The aim is to find which of 10 crystals that contain lanthanum has a formation energy of -2.448 eV/atom, within 0.100 eV/atom. The formation energy is calculated for one candidate at a time with PBE in SIESTA 5.4.2. For each candidate, the volume per atom is already known from earlier calculations and is shown in the table.

| candidate | volume per atom (Å³) |
|---|---|
| Ba2LaIrO6 (R-3) | 16.1 |
| La2Ni2I (P-6m2) | 26.4 |
| LaRhSb (P-62m) | 23.7 |
| LaPd2As2 (I4/mmm) | 20.2 |
| La2CdS4 (I-42d) | 23.6 |
| KLaTi2O6 (Pmm2) | 12.3 |
| La4Sc3InO12 (P-1) | 13.8 |
| Ba2LaVO6 (I4/m) | 15.5 |
| LaSc3Si4Ge4 (C222) | 20.1 |
| La2O3 (P6/mmm) | 23.4 |

Earlier results for crystals that contain lanthanum show that those with a larger volume per atom mostly have a higher formation energy. This was used to guide the choice.

1. Starting with LaPd2As2, the calculated formation energy is -0.886 eV/atom.
2. Since the value is too high, the next candidate should have a smaller volume per atom. La4Sc3InO12 (13.8 Å³) is chosen and gives -3.425 eV/atom.
3. A straight line through the last two results puts the target at a volume per atom of about 16.3 Å³. Of the crystals left, Ba2LaIrO6 comes nearest, at 16.1 Å³, and gives -2.478 eV/atom.

With this result the search is complete: this crystal is the one required.